**A crystal with a set longitudinal speed of sound, sought among crystals of space group R-3m**

Using SevenNet-l3i5 in SevenNet, we calculate the longitudinal speed of sound of one candidate after another from 14 crystals of space group R-3m until one comes within 0.2 km/s of 7.8 km/s.

Each candidate's volume per atom, known from earlier work of this kind, is given in the table that follows.

```
candidate  volume per atom (Å³)
ZrW3C4                     11.1
TiMo2B6                     8.7
CuRu3                      13.8
Gd2TeSe                    27.6
Re2W3                      15.7
Y4AlN5                     13.6
Hf2Sn3O10                  11.3
Mg2GaNi3                   13.9
Hf5CN4                     11.9
LiAlTe2                    24.9
Pd3Bi2Te2                  22.9
LiPd                       14.2
EuAgO2                     18.2
GaInSb2                    26.8
```

The choice is guided by earlier results for crystals of space group R-3m, in which those with a larger volume per atom mostly have a lower longitudinal speed of sound. First, LiAlTe2 is calculated, giving 3.5 km/s. That is too low, so the next candidate is a crystal with a smaller volume per atom: TiMo2B6, whose volume per atom is 8.7 Å³. It gives 7.9 km/s. Since this agrees with 7.8 km/s, the crystal sought has been found, after two runs.